### A search for a given minimum direct gap among crystals that contain tellurium

In this exercise, the minimum direct gap of 14 crystals that contain tellurium is calculated one at a time with HSE06 in VASP until one comes within 0.1 eV of 3.3 eV. Below, the known mean atomic mass of each candidate is listed:

```
candidate            mean atomic mass (u)
K3TeF (Pm-3m)                        52.8
BaSrTe2 (R-3m)                      120.0
ZnCd3TeSe2S (Amm2)                   90.0
Na2HgSnTe2S2 (Fmm2)                  85.6
Ag2HgSnTe3S (Cc)                    118.7
CdAg2SnTe3S (Cc)                    107.7
Ga2TeSe (Ima2)                       86.5
Sc6TeO12 (R-3)                       31.0
Pb2TeSe (C2/m)                      155.2
MgTe (P4_2/mnm)                      76.0
Al2Ag2TeSe3 (C2)                     79.3
MgZnTe2 (I-42d)                      86.2
In2Ag2TeSe3 (C2)                    101.2
HgPb4Te5 (C2/m)                     166.7
```

In earlier results for crystals that contain tellurium, crystals with a higher mean atomic mass mostly show a smaller minimum direct gap. That is the rule used here to select candidates.

First, Al2Ag2TeSe3 is calculated, giving 2.2 eV.

The result is too low, so the search moves to a lower mean atomic mass. For K3TeF, with 52.8 u, the value is 3.3 eV.

Since the result lies within the tolerance, the search is over and this crystal is the one sought.